# Finding the pressure that gives Au5HCl4 (I4/mmm) a target band gap

This section finds the pressure that gives Au5HCl4 (I4/mmm) a band gap of 1.26 eV. The tolerance is 0.01 eV. B3LYP calculations in the unnamed code are used. The crystal structures were relaxed beforehand with r2SCAN+D3(BJ). The choice of setting is limited to 0, 1.5, 3 and 4.5 GPa.

The search begins at 0 GPa, which gives 1.23 eV.

The starting setting was at the edge of the range, and its value is too low. So the search can only move one way. Next is 1.5 GPa, with a result of 1.26 eV. The target is met within the tolerance, and the search is complete.